Which of 10 crystals that contain selenium has an effective electron mass of 0.35 mₑ, within 0.05 mₑ? Candidates are calculated one at a time, using PBEsol in Quantum ESPRESSO 7.5.

Earlier calculations supply the band gap for each candidate. The table below gives them.

```
candidate   structure  band gap (eV)
Ga2CdSe4          I-4            1.3
Cs4TiSe4        P-43m            2.2
Sr3CaSe4        Pm-3m            2.0
Zn4Te3Se         Pmm2            1.0
ZnBeTeSe         P3m1            1.3
Zn2TeSe          P3m1            0.5
Be4SeS3         P-43m            2.4
MgZn4Se2S3        R3m            1.6
SrCu2Se2       I4/mmm            0.7
MgMnTeSe         Pmm2            0.6
```

For crystals that contain selenium, band gap and effective electron mass tend to rise together. Earlier results show a larger band gap mostly paired with a larger effective electron mass. This steers the choice. MgZn4Se2S3 is calculated first. It gives 0.15 mₑ. The result falls short of the target. So the search moves to a larger band gap, picking Sr3CaSe4 (2.0 eV). The result is 0.37 mₑ. This is the crystal sought. The search ends.